Using VASP 6.6.1 with PBE, we look for the strain along [100] under uniaxial stress at which the volume per atom of Al2Ru (I4/mmm) comes to 14.13 Å³, to within 0.01 Å³. Sampling is restricted to -1, 0, +1 and +2 %, with nothing in between.

At 0 %, the first run gives 14.01 Å³. Next is +1 %, chosen because stretching a crystal usually gives it more volume and the value so far is too low. It gives 14.07 Å³.

From the last two results, a straight line suggests roughly +2.0 %. The nearest choice is +2 %, which gives 14.13 Å³. The target of 14.13 Å³ is met within the tolerance, and the search is complete after three runs.